Which of these 12 crystals that contain mercury has a longitudinal speed of sound of 4.477 km/s, within 0.050 km/s? We calculate the longitudinal speed of sound one candidate at a time, using Stillinger-Weber in LAMMPS. The table lists the mean nearest-neighbour distance for each candidate, from earlier calculations.

| candidate | structure | mean nearest-neighbour distance (Å) |
|---|---|---|
| Cd7HgTe2S6 | P3m1 | 2.555 |
| Cd2HgTe2Se | Imm2 | 2.723 |
| ZnHg2Te3 | I-4m2 | 2.725 |
| Cd2Hg2Te2SeS | Pmm2 | 2.634 |
| ZnHg2Te2S | Imm2 | 2.598 |
| Hg4Se3S | Cm | 2.585 |
| Zn2CdHgS4 | P-42m | 2.402 |
| ZnHgS2 | P6_3mc | 2.388 |
| ZnCd2HgS4 | P1 | 2.440 |
| Cd3HgTeS3 | Cm | 2.563 |
| Cd3Hg2Se3S2 | R3m | 2.566 |
| Hg5Se2S3 | R3m | 2.559 |

The choice follows a trend seen in earlier results. For crystals that contain mercury, those with a larger mean nearest-neighbour distance mostly have a lower longitudinal speed of sound.

First candidate: Cd3HgTeS3. Its longitudinal speed of sound is 4.065 km/s.

Below target. Next candidate: Cd7HgTe2S6, whose mean nearest-neighbour distance is smaller at 2.555 Å. Result: 4.211 km/s.

The result is below target. We move to a smaller mean nearest-neighbour distance and pick ZnCd2HgS4 (2.440 Å). Result: 4.476 km/s.

That matches the target of 4.477 km/s. This is the crystal sought.